## Target shear modulus within a set of crystals of space group P-6m2

The task is to find, among 11 crystals of space group P-6m2, one with a shear modulus of 28 GPa within 3 GPa. The shear modulus is calculated with PBEsol in VASP, candidate by candidate.

Earlier calculations have already provided the volume per atom of every candidate:

```
candidate   volume per atom (Å³)
MgTiAl2N4                  10.81
CsRbZn2Br6                 30.16
BaScGeH                    21.86
CaScGeH                    18.79
Ni2AsP                     13.01
Mo2AsP                     14.96
K3IBr2                     37.89
Sn2SbBr                    30.79
Mg3ZnSe4                   23.78
CsSr2AsI2                  39.53
MgHgSe2                    26.41
```

For crystals of space group P-6m2, earlier results link a larger volume per atom mostly to a lower shear modulus. The next candidate is chosen accordingly. Mg3ZnSe4 comes first and gives 16 GPa. The result is below the target, so the next candidate has a smaller volume per atom. BaScGeH, at 21.86 Å³, gives 29 GPa. This crystal fits the target within tolerance, so the search stops here.